Search over the biaxial strain in the (0001) plane for a target band gap of SnBiPS6 (R3)

For SnBiPS6 (R3), the biaxial strain in the (0001) plane giving a band gap of 0.36 eV (within 0.02 eV) is determined by a series of rev-vdW-DF2 runs in VASP. Calculations are available for -1.5, 0, +1.5 and +3 % only.

At +3 %, the first run yields 0.27 eV. A value that is too low was obtained in the first run, which used the extreme setting. Only one side is therefore left, and 0 % is run next, giving 0.41 eV. Linear estimation from the last two results gives about +1.1 %. At +1.5 %, the nearest setting available, 0.33 eV is obtained. No available setting gives a value within the tolerance. The target of 0.36 eV lies between the results for 0 % and +1.5 %, which are neighbours. Of these, +1.5 % is closer, at 0.33 eV, and a linear estimate places the target at about +0.9 %.

For reference, the runs are collected below in chronological order.

```
strain (%)  band gap (eV)
3                    0.27
0                    0.41
1.5                  0.33
```